For BeSe (zinc blende), the biaxial strain in the plane normal to [111] is sought at which the volume per atom comes to 18.58 Å³, with a tolerance of 0.10 Å³. Each run is a PBE calculation in the unnamed plane-wave code. Calculations are available only at -3.91, 0, +2.77 and +4.2 %.

The search starts at 0 %, where the result is 17.35 Å³. So far the value is too low. It is known that stretching a crystal usually gives it more volume. The next run accordingly used +4.2 % and obtained 18.55 Å³. The result is close enough to 18.58 Å³ to lie within the tolerance, so the search stops here.